Finding a given bulk modulus among crystals of space group Cmmm that contain silicon

The task is to find, among 12 crystals of space group Cmmm that contain silicon, one with a bulk modulus of 149 GPa, within 3 GPa. Candidates are calculated one by one with PBE in the unnamed code. We start from earlier calculations of the formation energy. The table gives it for every candidate.

| candidate | formation energy (eV/atom) |
|---|---|
| Zr2TiSiO8 | -2.975 |
| WMoSi2Ge2 | -0.194 |
| LaZnNiSi | -0.583 |
| HfSi2SnO8 | -2.395 |
| SnSiO4 | -1.966 |
| W3MoSi8 | -0.379 |
| WMoSi4 | -0.419 |
| NbSiO4 | -2.523 |
| TiSi2SnO8 | -2.345 |
| Hf2SiGeO8 | -2.643 |
| SiGeO4 | -2.061 |
| Ti4Ta2NbVSi8 | -0.413 |

Earlier work on crystals of space group Cmmm that contain silicon links formation energy to bulk modulus. A higher formation energy mostly comes with a lower bulk modulus. The choice of candidates follows this.

For the first candidate, HfSi2SnO8, the bulk modulus is 229 GPa. This is too high. The next candidate should have a higher formation energy. Ti4Ta2NbVSi8, at -0.413 eV/atom, gives 150 GPa. The result matches the target within the tolerance. The search ends with this crystal after two runs.